The question was which of 13 crystals of three elements has a density of 6.581 g/cm³, within 0.200 g/cm³. The density had to be calculated with PBE in the unnamed code for one candidate at a time. Each candidate's mean atomic mass, known in advance, is given below:

```
candidate         mean atomic mass (u)
AlIn2As3 (I-4m2)                    80
InB2As3 (P6/mmm)                    60
AlB3P4 (Pm-3m)                      23
BH8N (Pma2)                          3
CaSnF6 (R-3)                        34
BaCaGe2 (P4/mmm)                    81
YAl2N3 (P4/mmm)                     31
Al2Cl2F (R-3m)                      29
Al2Si2C (P4/mmm)                    24
SnPbO2 (P4mm)                       89
WMoGe4 (Pmc2_1)                     95
ZnBe2O3 (Cc)                        22
ZrPb2O5 (P6/mmm)                    73
```

Earlier results for crystals of three elements show that those with a higher mean atomic mass mostly have a higher density. I used this to guide the choice of candidates.

The search began with WMoGe4, which gave 9.830 g/cm³. Since this exceeds the target, I turned to a crystal with a lower mean atomic mass, namely InB2As3 (60 u), and obtained 6.015 g/cm³. From a linear estimate through the last two results, a mean atomic mass of about 65 u would be needed. The nearest candidate left was ZrPb2O5, at 73 u, giving 6.710 g/cm³. The search can stop here, as this crystal matches the target value, 6.581 g/cm³.